### Picking a crystal by its density from crystals of space group R3m that contain phosphorus

I look among 12 crystals of space group R3m that contain phosphorus for one with a density of 6.416 g/cm³, within 0.100 g/cm³. Each candidate is calculated separately with PBEsol in GPAW. The mean atomic mass is known for all candidates. The table below shows it.

| candidate | mean atomic mass (u) |
|---|---|
| Ca3SbPO8 | 30.8 |
| AlGa3SbAsP2 | 61.8 |
| TlBAsP | 80.3 |
| Ca3BiPO8 | 37.6 |
| Al2AsP | 40.0 |
| In2BiP | 117.4 |
| AlBP2 | 24.9 |
| AlBPN | 20.7 |
| Ca3AsPO8 | 27.2 |
| TlSbPBr | 109.3 |
| BBiAsP | 81.4 |
| Cd2PCl | 72.8 |

Earlier results for crystals of space group R3m that contain phosphorus show that those with a higher mean atomic mass mostly have a higher density. I use this to choose the next candidate. For Al2AsP, the first candidate, I get a density of 3.057 g/cm³. I need a higher value, so I go to a crystal with a higher mean atomic mass. For TlSbPBr, with 109.3 u, I get 6.647 g/cm³. This is too high, so I take a crystal with a lower mean atomic mass next: BBiAsP, whose mean atomic mass is 81.4 u. It gives 6.477 g/cm³. It matches the target of 6.416 g/cm³ within the tolerance, so this is the crystal I was looking for.